Matching a set lattice parameter a for AlIn2Sb3 (Cm) by varying the share of In replaced by Ti

At which share of In replaced by Ti does the lattice parameter a of AlIn2Sb3 (Cm) come to 14.9959 Å, within 0.0100 Å? Calculations with PBEsol, run in VASP, are used to find out. Runs can be carried out at 0, 8.33, 12.5 and 25 %, and nowhere in between.

At 12.5 %, the first calculation gives 14.8993 Å. The result falls short of the target, and a second point is needed to see which way to go. At 8.33 % the value is 14.9410 Å. The last two runs, joined by a straight line, reach the target at approximately 2.8 %. The next run is therefore at 0 %, which gives 15.0028 Å. This meets the target within the tolerance, so the search is complete after three runs.